Calculations with CHGNet 0.3.0, run in the chgnet package, are used to find the biaxial strain in its plane that brings the mean nearest-neighbour distance of NbMo2Se3S3 (single layer) to 2.4679 Å, allowing 0.0006 Å either way. The choice is limited, as the calculations can be carried out only at 0, +0.5, +1 and +2 %.

We begin at +2 %, which yields 2.4804 Å. So far the value is too high. Since stretching a crystal usually moves its atoms apart, the next setting to try is +0.5 %, which gives 2.4703 Å. A straight line through the last two runs reaches the target at about +0.14 %. The nearest available setting is 0 %, which gives 2.4683 Å. That lies within the tolerance, and no further runs are needed.

For reference, all the runs are gathered in the table that follows, in the order they were made.

```
strain (%)  mean nearest-neighbour distance (Å)
2                                        2.4804
0.5                                      2.4703
0                                        2.4683
```